The question is at which pressure the density of WMoO6 (P4mm) comes to 5.47 g/cm³, within 0.01 g/cm³. It was answered by calculations with SevenNet-0 using SevenNet 0.13.0. Runs are restricted to the settings 0, 1.5, 3 and 4.5 GPa.

A first run was made at 1.5 GPa and gave 5.42 g/cm³.

Because pressure raises the density, a value that is too low indicates on which side the next setting should lie. Accordingly, 3 GPa was tried, with a result of 5.47 g/cm³. The value agrees with the target of 5.47 g/cm³ within the tolerance, and the search was therefore stopped after two runs.